**Which value of the pressure gives Ga2In3As3P2 (R3m) the required volume per atom**

In this exercise we ask at which pressure the volume per atom of Ga2In3As3P2 (R3m) reaches 24.40 Å³, within 0.07 Å³. We answer it with GFN1-xTB calculations in tblite. The available settings are limited to 0, 1, 2 and 3 GPa.

Our first try is at 0 GPa, and it comes out at 25.30 Å³.

So far the result is too high. Here it helps that pressure lowers the volume per atom. Following that, we move to 1 GPa, which gives 24.89 Å³.

From the last two results, a straight line suggests about 2.2 GPa. So we try 2 GPa, the nearest available setting. The result is 24.53 Å³.

That step helped but fell short. Going on to 3 GPa gives 24.20 Å³.

No setting meets the target. The neighbouring settings 2 GPa and 3 GPa give results on either side of 24.40 Å³, yet both miss the tolerance. Of the two, 2 GPa comes closest with 24.53 Å³. Drawing a straight line between them, we would expect the target at about 2.4 GPa.